**Search for a target band gap among crystals that contain oxygen**

Which of 16 crystals that contain oxygen has a band gap of 3.2 eV, within 0.2 eV? To answer this, the band gap is computed for each candidate in turn, with PBE+D3(BJ) in GPAW. Before these calculations, the structures had been relaxed with PBE. The table below lists each candidate together with its mean atomic mass, which is already known.

<table>
<tr><th>candidate</th><th>mean atomic mass (u)</th></tr>
<tr><td>SnO2 (Fd-3m)</td><td>50.24</td></tr>
<tr><td>ZnGeO3 (C2/c)</td><td>37.20</td></tr>
<tr><td>ZnAl4CdO8 (F-43m)</td><td>29.55</td></tr>
<tr><td>MgZnO2 (Pm)</td><td>30.42</td></tr>
<tr><td>ZnO (rock salt)</td><td>40.69</td></tr>
<tr><td>SnSiO4 (C2)</td><td>35.13</td></tr>
<tr><td>HgBiO2 (P6_3/mmc)</td><td>110.39</td></tr>
<tr><td>MgSiO3 (R32)</td><td>20.08</td></tr>
<tr><td>Zn3SiO5 (R3m)</td><td>33.80</td></tr>
<tr><td>CdSi2SnO7 (C2)</td><td>36.30</td></tr>
<tr><td>Si2GeO6 (C222)</td><td>24.98</td></tr>
<tr><td>Mg2Zn3O5 (Imm2)</td><td>32.47</td></tr>
<tr><td>LaLuAl2O6 (I-42m)</td><td>46.38</td></tr>
<tr><td>KLaSn2O6 (P4/mmm)</td><td>51.14</td></tr>
<tr><td>CaCu2O2 (I4_1/amd)</td><td>39.83</td></tr>
<tr><td>SiO2 (C222_1)</td><td>20.03</td></tr>
</table>

Earlier results for crystals that contain oxygen show that a higher mean atomic mass mostly goes with a smaller band gap. This tendency guided the choice of candidates.

1. MgZnO2 is calculated first and gives 1.9 eV.
2. This result is too low, so a crystal with a lower mean atomic mass is taken next: SiO2, with 20.03 u. It gives 5.6 eV.
3. A straight line through the last two results puts the target at a mean atomic mass of about 26.77 u. Of the remaining candidates, Si2GeO6 comes nearest, with 24.98 u, and gives 4.5 eV.
4. This result is too high, so a crystal with a higher mean atomic mass is taken next: ZnAl4CdO8, with 29.55 u. It gives 3.1 eV.

As the result lies within the tolerance, the search ended with this crystal.